Here we're looking for the pressure that gives Co4NiGe (P-6m2) a lattice parameter c of 4.8345 Å, within 0.0030 Å. The calculations are done with PBEsol in GPAW. The runs are limited to 0, 2.5, 5 and 7.5 GPa, with nothing in between.

The first run, at 0 GPa, gives 4.8540 Å. So far the result is too high. The physics helps here: pressure usually shortens the lattice parameters. Following that, we pick 5 GPa, which comes out at 4.8129 Å. A linear estimate based on the last two runs says about 2.4 GPa. The nearest setting we have is 2.5 GPa, giving 4.8327 Å. That lands inside the tolerance around the target of 4.8345 Å, so we stop.